Calculations with MEAM in LAMMPS were used to find the strain along [11-20] under uniaxial stress giving Y (hcp) a transverse strain of −0.441 %, within 0.040 %. Runs were possible only at the following settings: -1.5, -0.75, +0.75 and +1.5 %.

A first run at −0.75 % gave 0.207 %. The value so far was too high. Since a crystal that is stretched in one direction usually shrinks across it, the next run used +1.5 %, which gave −0.416 %. The result fell within the tolerance, and no further runs were needed.